### Finding the pressure at which Pd (fcc) reaches the wanted density

The question was what pressure brings the density of Pd (fcc) to 12.281 g/cm³, give or take 0.020 g/cm³. I searched for the answer with PBEsol in GPAW. Of all the settings, only 0, 2.5, 5 and 7.5 GPa are open to me for runs.

I started at 0 GPa and got 12.130 g/cm³. The last result was too low, and since pressure raises the density, 5 GPa was the sensible next setting. That run gave 12.410 g/cm³.

From a linear estimate based on the last two results, the target should lie near 2.7 GPa. I ran the closest available setting, 2.5 GPa, and got 12.274 g/cm³. That falls within the tolerance, so I did not need further runs. It took three runs in all.